## Finding the biaxial strain in the (001) plane that gives Co3SnC (Pm-3m) a chosen maximum atomic spin moment

Which biaxial strain in the (001) plane gives Co3SnC (Pm-3m) a maximum atomic spin moment of 0.669 μB? A result within 0.004 μB counts as a hit. Runs are made with PBE in VASP. The runs are limited to -2.4, -1.2, 0, +1.2 and +2.4 %.

At +2.4 %, the first run gives 0.707 μB.

The first run sits at one end of the available settings. Its value is too high. Settings on one side remain to be tried. Next comes +1.2 %, with a result of 0.670 μB.

The result agrees with 0.669 μB within the tolerance. The search ends after two runs.